### A search of crystals of space group I-4 for a given band gap

Task: find which of 13 crystals of space group I-4 has a band gap of 1.5 eV, within 0.1 eV. Band gap is calculated one candidate at a time with r2SCAN in the unnamed plane-wave code. Geometries come from an earlier relaxation with PBEsol.

Candidates and their mean atomic mass, known beforehand:

| candidate | mean atomic mass (u) |
|---|---|
| AlGaCu2Se4 | 67 |
| ZnBeGeSnP4 | 49 |
| CsAs4F13 | 38 |
| MnGaCu2Te4 | 95 |
| In2CuAgS4 | 66 |
| ScGaCu2Se4 | 70 |
| VAlSe4 | 66 |
| Sc2CuAgS4 | 49 |
| Tl2CuAgS4 | 89 |
| ZnAu2SnSe4 | 112 |
| GaInTe5 | 118 |
| GaCu2BiSe4 | 90 |
| VGaSe4 | 73 |

Earlier results for crystals of space group I-4 mostly pair a higher mean atomic mass with a smaller band gap. The next candidate is chosen on that basis.

The search starts with AlGaCu2Se4: band gap is 1.0 eV. In2CuAgS4 follows, chosen for its lower mean atomic mass of 66 u. Result: 0.4 eV. The result for In2CuAgS4 moved away from the target, against the rule of thumb. Mean atomic mass is not the only factor. To raise the value, Sc2CuAgS4 (mean atomic mass 49 u, so lower) is tried: 1.5 eV. This is close enough to 1.5 eV. The crystal sought has been found after three runs.